Crystals that contain nickel: selection by longitudinal speed of sound

Calculations with MACE-MPA-0+D3(BJ) in MACE are made for one candidate at a time to find which of 11 crystals that contain nickel has a longitudinal speed of sound of 6.74 km/s to within 0.06 km/s. For each candidate, the mean nearest-neighbour distance from earlier calculations is as follows.

| candidate | structure | mean nearest-neighbour distance (Å) |
|---|---|---|
| Ti4Ni4Si3Ge | P-43m | 2.38 |
| TiNiSi | half-Heusler | 2.38 |
| Ti4Ni4SiGe3 | P-43m | 2.40 |
| ZrTiNi2Ge2 | P-4m2 | 2.46 |
| ZrNiGe | half-Heusler | 2.53 |
| NiRuSi2 | P2_1 | 2.34 |
| ZrNiSn | half-Heusler | 2.64 |
| TiNiSn | half-Heusler | 2.55 |
| ZrTi3Ni4Ge4 | P-43m | 2.43 |
| TiNiGe | half-Heusler | 2.42 |
| CsRbNi2Cl6 | P-6m2 | 2.63 |

The choice of candidates follows a trend seen earlier for crystals that contain nickel. Where the mean nearest-neighbour distance is larger, the longitudinal speed of sound is mostly lower. Starting with Ti4Ni4SiGe3, the calculated longitudinal speed of sound is 6.20 km/s. The value falls short of the target. Next is NiRuSi2, which has a smaller mean nearest-neighbour distance (2.34 Å). Result: 6.96 km/s. Above target. The next candidate, Ti4Ni4Si3Ge, has a larger mean nearest-neighbour distance of 2.38 Å and returns 6.70 km/s. That matches the target of 6.74 km/s, so this crystal is the one sought. The search is complete after three runs.